Finding a match for a given minimum direct gap in crystals that contain silicon

This memo tracks a search over 11 crystals that contain silicon. Target minimum direct gap: 2.34 eV, within 0.20 eV. Runs use HSE06 in VASP, one crystal at a time. The table lists the volume per atom for each candidate, from earlier calculations.

| candidate | structure | volume per atom (Å³) |
|---|---|---|
| Zn2Cu4SiGeS8 | C2 | 18.63 |
| FeSi | P2_13 | 10.52 |
| ZnSiSbP | I2_12_12_1 | 23.03 |
| Li2SiTe3 | Imm2 | 29.26 |
| Ga2CdSiAs4 | I-42m | 23.45 |
| ZnSiN2 | Pna2_1 | 10.31 |
| SiPbO3 | cubic perovskite | 10.14 |
| Si2N2O | Cmc2_1 | 11.88 |
| Cd2SiSnP4 | I-4 | 23.28 |
| Mg2SiGeO6 | C2/m | 8.57 |
| CdCuAgSiTe4 | I-4 | 29.93 |

Earlier results on crystals that contain silicon are used here. In that group, the minimum direct gap is mostly smaller where the volume per atom is larger. ZnSiSbP is calculated first and gives 1.11 eV. Too low. Next is a crystal with a smaller volume per atom: Zn2Cu4SiGeS8, at 18.63 Å³. It gives 2.33 eV. This crystal fits the target 2.34 eV. The search ends here, after two runs.